### Finding the biaxial strain in the (001) plane at which CuBSe2 (I-42d) reaches a target minimum direct gap

We sought the biaxial strain in the (001) plane at which the minimum direct gap of CuBSe2 (I-42d) reaches 1.87 eV, within 0.02 eV, using vdW-DF-cx calculations in Quantum ESPRESSO. Within this study, runs can be made at -4.5, -3, -1.5 and 0 % and at no other setting.

Our initial setting of 0 % gives 1.40 eV. -3 % was tried next, because the first run, made at the end of the range of settings, gave a value that was too low and left candidates on one side only. It gave 1.73 eV. A straight line through the last two runs reaches the target at about -4.3 %. The nearest available setting, -4.5 %, gives 1.87 eV. No further settings were tried, as this value falls within the tolerance. The search thus required three runs.